From 8 point defects in crystals that contain tantalum, a crystal with a defect formation energy of 2.237 eV, within 0.200 eV, was sought. Each candidate was calculated individually with PBE in VASP 6.6.1. Previously calculated values of the maximum shift of a host atom for the candidates are summarised below.

```
candidate,crystal structure,defect,max. shift of a host atom (Å)
Ba2Ta2O7,Imma,"Cu interstitial, cell of 45 atoms",0.40
Ta2NbN3,Pmc2_1,"H interstitial, cell of 25 atoms",0.04
TiTaSi2,R-3m,"Si vacancy, cell of 27 atoms",0.04
ZrTa2C3,Pmmm,"C vacancy (site 1 of 4), cell of 23 atoms",0.17
Lu2TaNbO8,P2,"Ta-on-Lu antisite (site 1 of 2), cell of 24 atoms",0.36
Lu2TaNbSi4O16,P-4m2,"O vacancy (site 1 of 4), cell of 23 atoms",0.23
Ta5AuS,F-43m,"Au vacancy, cell of 27 atoms",0.16
TaSi3C4,P3m1,"Si vacancy (site 2 of 3), cell of 31 atoms",0.22
```

The choice was guided by earlier results for point defects in crystals that contain tantalum, in which a larger maximum shift of a host atom mostly went with a higher defect formation energy.

A first calculation for the Si vacancy in TaSi3C4 yielded a defect formation energy of 5.505 eV. As the last result was too high, the search moved to a smaller maximum shift of a host atom and took the H interstitial in Ta2NbN3 (0.04 Å), giving 0.849 eV. Since the value fell short of the target, the next candidate had a larger maximum shift of a host atom. This was the Au vacancy in Ta5AuS (0.16 Å), which gave 2.207 eV. This value agreed with the target of 2.237 eV within the tolerance, and the crystal was taken as the one sought.